## Finding the strain along [0001] under uniaxial stress that gives LaNiSnH2 (P6_3/mmc) a chosen uniaxial stress

Which strain along [0001] under uniaxial stress yields a uniaxial stress of −1.463 GPa (within 0.200 GPa) for LaNiSnH2 (P6_3/mmc)? We answer with PET-OMat-S calculations in UPET. Only -3, -1.5, +1.5 and +3 % are available as settings for the runs.

A first run at +3 % returns 1.359 GPa. We know that more stretching needs more tensile stress. With the current value too high, this points to −1.5 %, which yields −1.413 GPa. With this run the target −1.463 GPa is met within the tolerance. The search is complete after two runs.